## Finding the share of Sc replaced by Ti at which ScN (rock salt) reaches a target density

Find the share of Sc replaced by Ti at which ScN (rock salt) has a density of 5.16 g/cm³, within 0.06 g/cm³. The runs use PET-OMat-S in UPET. Only the settings 0, 25, 50, 75 and 100 % can be used for runs.

A first run at 100 % yields 5.34 g/cm³. Result of the first run: too high, at the end of the range. Hence the search continues on the one remaining side, with 50 %, which gives 4.79 g/cm³.

A straight line through the last two runs reaches the target at about 84 %. The nearest available setting is 75 %, which gives 5.06 g/cm³. Result: no setting found. The neighbours 75 % and 100 % bracket 5.16 g/cm³, both outside the tolerance, and 75 % comes closer, at 5.06 g/cm³. Interpolating linearly, 5.16 g/cm³ would be reached at about 84 %.

The complete sequence of runs is given in the table that follows.

| share replaced (%) | density (g/cm³) |
|---|---|
| 100 | 5.34 |
| 50 | 4.79 |
| 75 | 5.06 |